**Share of Al replaced by Ga needed for a chosen refractive index at 589 nm with excitons in Al2O3 (R-3c)**

The refractive index at 589 nm with excitons of Al2O3 (R-3c) should come to 1.85, give or take 0.01. We vary the share of Al replaced by Ga and compute the refractive index at 589 nm with excitons with HSE06+BSE in VASP. The relaxed structures come from r2SCAN. Calculations exist for 0, 25, 50, 75 and 100 % and for no other settings.

Starting at 0 % yields 1.79. The first run used an end setting and gave a value that was too low. Only settings on one side remain. The next is 25 %, which gives 1.85. The value is close enough. The search ends after two runs.